The task is to identify, from 12 crystals of the Cu3Au type, a crystal whose elastic constant C12 equals 158.4 GPa within 7.0 GPa. I proceed candidate by candidate, calculating the elastic constant C12 with rev-vdW-DF2 in VASP. Earlier calculations provide the mean nearest-neighbour distance of every candidate, and I collect them here.

| candidate | mean nearest-neighbour distance (Å) |
|---|---|
| TiZn3 | 2.75 |
| Cu3Pt | 2.62 |
| LiGa3 | 2.86 |
| NiPt3 | 2.73 |
| Zn3Mo | 2.72 |
| NiPd3 | 2.70 |
| LuGa3 | 2.96 |
| Pd3Pt | 2.77 |
| MgGa3 | 2.96 |
| YGa3 | 3.01 |
| PtRu3 | 2.70 |
| MnPt3 | 2.76 |

In earlier results for crystals of the Cu3Au type, the mean nearest-neighbour distance and the elastic constant C12 have mostly moved in opposite directions, a larger mean nearest-neighbour distance going with a lower elastic constant C12. I follow this trend in picking the next candidate.

The first candidate is Zn3Mo, with an elastic constant C12 of 105.6 GPa. As the value is too low, I went on to Cu3Pt, whose mean nearest-neighbour distance of 2.62 Å is smaller. The calculation gives 157.1 GPa. With this, I have found the crystal sought. The search took two runs.